### Mean nearest-neighbour distance of Sn2SeS (Pmn2_1) as a function of pressure

This search varies the pressure for Sn2SeS (Pmn2_1). The target is a mean nearest-neighbour distance of 2.6978 Å, give or take 0.0020 Å. The calculations use rVV10 in the unnamed plane-wave code. We can run at 0, 2, 4 and 6 GPa. No other settings are possible.

First run: at 0 GPa, the value is 2.7471 Å. The value so far is too high. We know that pressure usually brings the atoms closer together. This points to 4 GPa as the next setting. It gives 2.7149 Å.

Drawing a straight line through the last two results gives about 6.1 GPa. The nearest setting we can use is 6 GPa. There the value is 2.6982 Å. The run at 6 GPa gives 2.6982 Å, which meets the target of 2.6978 Å. The search took three runs.